**Searching crystals of four elements for a given Debye temperature**

The task is to find, among 14 crystals of four elements, a crystal whose Debye temperature is 144.2 K within 20.0 K. I run SevenNet-l3i5 in SevenNet 0.13.0 for one candidate after another.

For each candidate I already have the mean atomic mass, shown in the table below.

<table>
<tr><th>candidate</th><th>structure</th><th>mean atomic mass (u)</th></tr>
<tr><td>Mg3ScGaO6</td><td>R3m</td><td>26</td></tr>
<tr><td>BaSn2PbO6</td><td>Amm2</td><td>68</td></tr>
<tr><td>HfSi2SnO8</td><td>I-4m2</td><td>40</td></tr>
<tr><td>Ba2NbFeO6</td><td>P4/mmm</td><td>52</td></tr>
<tr><td>Zr10AlIn6Sn</td><td>P-31m</td><td>97</td></tr>
<tr><td>MnFe2Ni5Pd4</td><td>Pmm2</td><td>74</td></tr>
<tr><td>LuNbSi2O8</td><td>I-4m2</td><td>38</td></tr>
<tr><td>SrTiGaIr</td><td>F-43m</td><td>99</td></tr>
<tr><td>ZnHg4Te4Se</td><td>I-4</td><td>146</td></tr>
<tr><td>HgGeSnO</td><td>R3m</td><td>102</td></tr>
<tr><td>HfVCN</td><td>P4/mmm</td><td>64</td></tr>
<tr><td>Ca2SnTeO6</td><td>C2/m</td><td>42</td></tr>
<tr><td>K2Mg2SbAs</td><td>Imma</td><td>54</td></tr>
<tr><td>ZrHfCN</td><td>P4/mmm</td><td>74</td></tr>
</table>

For crystals of four elements, a higher mean atomic mass has mostly gone with a lower Debye temperature in earlier results, and this guides my choice.

1. For Mg3ScGaO6, the first candidate, I get a Debye temperature of 581.5 K.
2. Since the value is too high, I move to HgGeSnO, whose mean atomic mass is higher at 102 u. The result is 147.9 K.

It matches the target of 144.2 K within the tolerance, so this is the crystal I was looking for.